Which biaxial strain in the (111) plane gives Li2S (antifluorite) the wanted minimum direct gap

The question was at which biaxial strain in the (111) plane the minimum direct gap of Li2S (antifluorite) reached 4.22 eV, within 0.02 eV. We answered it with PBEsol calculations in VASP 6.6.1. Runs were possible only at -2.4, -1.2, 0, +1.2 and +2.4 %.

The search began at +1.2 %, which gave 4.08 eV.

The value lay below the target. One run could not tell us which way to move. At +2.4 %, we got 3.93 eV.

A linear estimate put the target at about +0.1 %. The next run used 0 %, the nearest setting. Result: 4.22 eV.

That fell within the tolerance. No further run was needed.